Determination of the strain along a shortest lattice vector under uniaxial stress at which Sb4Te3Se3 (single layer) attains a target ionisation energy

We searched for the strain along a shortest lattice vector under uniaxial stress that brought the ionisation energy of Sb4Te3Se3 (single layer) to 5.238 eV, within 0.004 eV, using PBE calculations performed with GPAW 26.7.0. The grid of settings comprised 0, +0.75, +1.5 and +2.25 % only.

The first run, at 0 %, gave 5.184 eV.
The starting run was made at the end of the available range, and its value was too low. Only settings on one side were left, and +1.5 % was tried next. It gave 5.239 eV.
With this result inside the tolerance, the search ended.